**Data on ZrPtGe (half-Heusler): biaxial strain in the (001) plane and the resulting minimum direct gap**

The aim is to find the biaxial strain in the (001) plane at which the minimum direct gap of ZrPtGe (half-Heusler) reaches 1.821 eV, to within 0.030 eV. The minimum direct gap is calculated with r2SCAN-L in VASP. Calculations are available only at the following settings: -4.5, -3, -1.5 and 0 %.

Starting at -1.5 %, the result is 1.888 eV.

This is too high, and one run does not show which way to move, so a second run is made at -3 %. It gives 1.732 eV. Here the search finishes with no setting inside the tolerance. The results for -3 % and -1.5 %, which sit next to each other among the available settings, bracket the target of 1.821 eV. The nearest result is that of -1.5 %, 1.888 eV, and a linear estimate puts the target at about -2.1 %.